**Selecting among crystals that contain gallium by mean nearest-neighbour distance**

The aim here is to find which of 8 crystals that contain gallium has a mean nearest-neighbour distance of 1.90 Å within 0.01 Å, calculating the mean nearest-neighbour distance with PET-OMAD-S in UPET for one candidate at a time. The candidates are listed below together with their mean atomic mass, known in advance.

| candidate | structure | mean atomic mass (u) |
|---|---|---|
| Al3GaCd2S8 | C2 | 45.1 |
| Al2GaIn2As3P2 | Pm | 64.0 |
| Al2GaIn2As5 | R3m | 72.8 |
| Al3Ga5As5N3 | P3m1 | 52.9 |
| Y6ScGaN8 | R-3m | 47.5 |
| GaAuAsP | R3m | 93.1 |
| GaBP2 | R3m | 35.6 |
| Al5GaN6 | P3m1 | 24.1 |

Earlier results for crystals that contain gallium show that those with a higher mean atomic mass mostly have a larger mean nearest-neighbour distance, and this guided the choice of candidates.

The first candidate is Y6ScGaN8, whose mean nearest-neighbour distance comes out as 2.35 Å.

Since the result lies above the target, the next candidate has a lower mean atomic mass. It is Al5GaN6, at 24.1 u, and it gives 1.90 Å.

The value is close enough to 1.90 Å to identify this crystal as the one sought, after two runs.